The aim of this part is to find the pressure at which the volume per atom of Al2GaSbAs2 (I-4m2) reaches 24.214 Å³, to within 0.100 Å³, using PBE calculations in VASP 6.6.1. Only the settings 0, 2, 4 and 6 GPa were available for the runs.

Starting at 6 GPa, the calculation returns 23.664 Å³. It is known that pressure lowers the volume per atom. As the current value was too low, this pointed towards 4 GPa, and that run returned 24.268 Å³. This is close enough to the target of 24.214 Å³, so the search ended after two runs. Interpolation between the runs places exactly 24.214 Å³ at roughly 4.18 GPa.